Which of these 14 films that contain silver reaches a surface energy of 1.103 J/m², within 0.040 J/m²? Candidates are calculated singly with r2SCAN in the unnamed code.

Start from mean nearest-neighbour distance, known for each candidate from earlier calculations.

```
candidate        crystal structure    film  mean nearest-neighbour distance (Å)
Ag8Au(100)                  I4/mmm  17.2 Å                               2.8564
BeAg2SnSe4(100)                I-4  11.8 Å                               2.3826
Ag2S3(100)                    Fdd2  15.0 Å                               2.2277
In2Ag(101)                  I4/mcm  13.4 Å                               2.8752
Ag2SiSe3(100)               Cmc2_1  18.0 Å                               2.3760
Ag2SO3(001)                 P2_1/c   9.4 Å                               1.7613
Th2Ag(101)                  I4/mcm   4.5 Å                               3.0779
GaAgBrN(11-20)                 R3m  10.0 Å                               2.1003
KAgSb2S4(100)                   C2  13.6 Å                               2.5375
Al3Ag(11-20)                 P-6m2   4.3 Å                               2.6588
Ag2HgGeSe4(100)              I-42m  14.7 Å                               2.4547
GaInAg2Se4(100)                I-4   9.0 Å                               2.4466
NiCuAgSn(110)                F-43m   8.9 Å                               2.5976
Zr2Ag(001)                  I4/mmm   6.0 Å                               2.9674
```

Earlier results for films that contain silver show mean nearest-neighbour distance and surface energy mostly rising together: a larger mean nearest-neighbour distance, a higher surface energy. The next candidate is chosen accordingly. The search begins with Ag2SO3(001), giving 0.373 J/m². Since the value is too low, Ag2S3(100) follows, its mean nearest-neighbour distance being larger at 2.2277 Å. It yields 0.494 J/m². This is too low, so a crystal with a larger mean nearest-neighbour distance comes next: NiCuAgSn(110), with a mean nearest-neighbour distance of 2.5976 Å. It gives 0.864 J/m². By a straight line through the last two points, the target needs a mean nearest-neighbour distance near 2.8365 Å. Ag8Au(100), with 2.8564 Å, is closest among the rest and yields 1.091 J/m². This crystal meets the tolerance and ends the search.